Effect of pressure on the lattice thermal conductivity at 300 K of BaLiF3 (cubic perovskite)

At which pressure does the lattice thermal conductivity at 300 K of BaLiF3 (cubic perovskite) equal 4.03 W/(m K), within 0.10 W/(m K)? The question is answered by PBEsol calculations in VASP. Results may be obtained at 0, 2, 4, 6 and 8 GPa, but not at intermediate or other settings.

The initial run is made at 0 GPa and gives 2.80 W/(m K).

The value from the first run was too low, and that run already used an extreme setting. So the search can only go one way. 4 GPa comes next and gives 4.09 W/(m K). This result lies within the tolerance, and the search ended.